# Finding the biaxial strain in the (0001) plane that gives ScGaIn2N4 (P3m1) the wanted density

The task is to find the biaxial strain in the (0001) plane that brings the density of ScGaIn2N4 (P3m1) to 5.55 g/cm³, within 0.01 g/cm³, using CHGNet 0.3.0 in the chgnet package. Our options for the calculation are -2.4, -1.2, 0, +1.2 and +2.4 %. Any answer has to be one of these.

At 0 %, the first calculation comes out at 5.66 g/cm³. So far the result is too high. We know that stretching a crystal usually lowers its density. That points us to +1.2 %, which comes out at 5.61 g/cm³.

A straight line through the last two runs hits the target at about +2.6 %. The nearest available setting is +2.4 %, and there we get 5.55 g/cm³. So +2.4 % is our answer, with 5.55 g/cm³, found in three runs.

To keep track, the table below lists every run in the order we made them.

| strain (%) | density (g/cm³) |
|---|---|
| 0 | 5.66 |
| 1.2 | 5.61 |
| 2.4 | 5.55 |